To find which of 15 films with (010) faces reaches an electron affinity of 2.130 eV (within 0.100 eV), I ran PBEsol in SIESTA on one candidate after another.

From earlier calculations I already had the mean nearest-neighbour distance of each candidate:

```
candidate     crystal structure                     film  mean nearest-neighbour distance (Å)
CdSb(010)                  Pbca                    8.4 Å                                2.800
PbF2(010)                  Pnma                    3.9 Å                                2.344
ZrO2(010)                  Pnma                    6.0 Å                                1.958
CsSO2F(010)                Pnma                   12.6 Å                                1.865
HfO2(010)                P2_1/c                    5.2 Å                                1.966
CaF2(010)                Pmc2_1                   16.7 Å                                2.242
KInI2(010)                    –   12 Å, K at the surface                                3.336
SiSe2O6(010)             P2_1/c                    6.5 Å                                1.801
PbSO3(010)               P2_1/m                    5.3 Å                                1.737
SnSiO4(010)                   –    9 Å, O at the surface                                1.801
Bi2O3(010)               P2_1/c                    4.0 Å                                2.139
NaInI2(010)                   –  12 Å, Na at the surface                                3.176
Nb2O5(010)                 Pmmn                   19.5 Å                                1.874
Zn2NCl(010)              Pna2_1                   10.9 Å                                1.990
Sr2CuO3(010)               Immm                    8.0 Å                                2.096
```

For films with (010) faces, earlier results show that those with a larger mean nearest-neighbour distance mostly have a smaller electron affinity, so I used that to guide the choice.

The first candidate is Sr2CuO3(010), and its electron affinity comes out as 2.720 eV. Since the value is too high, the next choice is CaF2(010), whose mean nearest-neighbour distance is larger at 2.242 Å. The result is 1.909 eV. Fitting a straight line to the last two results, the target should be at a mean nearest-neighbour distance of roughly 2.202 Å. The closest remaining candidate is Bi2O3(010) (2.139 Å), which gives 2.171 eV. This crystal is the one I was searching for.